## The mean nearest-neighbour distance of GaCuO2 (P6_3/mmc) as a function of thickness of a film with (10-10) faces

To pin down the thickness of a film with (10-10) faces at which GaCuO2 (P6_3/mmc) had a mean nearest-neighbour distance of 1.8748 Å, within 0.0009 Å, a series of SevenNet-0 runs was made in SevenNet. Only a fixed set of settings was available for the simulations: 5.2, 7.9, 10.5 and 13.1 Å.

The first run, at 13.1 Å, gave 1.8926 Å. An extreme setting opened the search and produced a value above the target. The next step therefore went the only way left, to 10.5 Å, where the result was 1.8889 Å. Since the last step had not gone far enough, a run at 5.2 Å followed. It gave 1.8750 Å. The value was within the tolerance of the target, which ended the search after three runs.